Target: volume per atom of 29.2 Å³ for ZnCdTe2 (P3m1), within 0.1 Å³. Setting to vary: biaxial strain in the (0001) plane. Calculations with LDA in CP2K. We can compute at -3, -1.5, 0, +1.5 and +3 % and at no other settings.

Run 1, at 0 %, gives 30.4 Å³. So far the value is too high. We know that stretching a crystal usually gives it more volume. That points to -3 %, which gives 29.2 Å³. This is within the tolerance of the target. The search ends.